The following runs, performed with PBEsol in GPAW, seek the biaxial strain in the (0001) plane that brings the mean nearest-neighbour distance of Si6GeSn (R3m) to 2.415 Å, with a tolerance of 0.001 Å. Calculations are available only at the following settings: 0, +1.2, +2.4 and +3.6 %.

At 0 %, the initial calculation yields 2.404 Å. So far the result is too low. It is known that stretching a crystal usually moves its atoms apart. The search therefore moves to +1.2 %, which yields 2.410 Å.

Linear estimation from the two latest results suggests a setting of about +2.2 %. The nearest one available, +2.4 %, returns 2.415 Å. The result is within the tolerance, so no further run is needed. In total, three runs were made.